We ask at which biaxial strain in the (0001) plane the in-plane stress of Sc3In2N5 (R-3m) reaches -5.282 GPa, within 1.000 GPa, and answer with PBEsol calculations in VASP 6.6.1. Runs are available at -2.4, -1.2, +1.2 and +2.4 % and at no other setting.

The first run, at -2.4 %, gives -11.866 GPa. With the value too low, the study turns to the side that the physics favours, because more stretching needs more tensile stress. It runs +1.2 % and obtains 5.167 GPa. The last two runs define a straight line that hits the target at about -1.0 %. We calculate at the nearest available setting, -1.2 %, which gives -5.672 GPa. With this the search reaches -5.282 GPa within the tolerance and stops.

The table below lists every run described above, in the order we carry them out.

| strain (%) | in-plane stress (GPa) |
|---|---|
| -2.4 | -11.866 |
| 1.2 | 5.167 |
| -1.2 | -5.672 |